The goal here is to find the biaxial strain in the (001) plane at which TaAs (I4_1md) has a mean nearest-neighbour distance of 2.626 Å, within 0.001 Å. We answer this with PET-OMat-S, using UPET 0.3.1. The set of allowed settings is limited to -0.8, 0, +0.8 and +1.6 %.

The search begins with a run at 0 %, which gives 2.622 Å. At this point the value is too low. It is known that stretching a crystal usually moves its atoms apart, so the search moves to +1.6 %. The result there is 2.631 Å. A straight line through the last two runs reaches the target at about +0.71 %. The nearest available setting is +0.8 %, which gives 2.627 Å. Since this is close enough to 2.626 Å, the search is complete.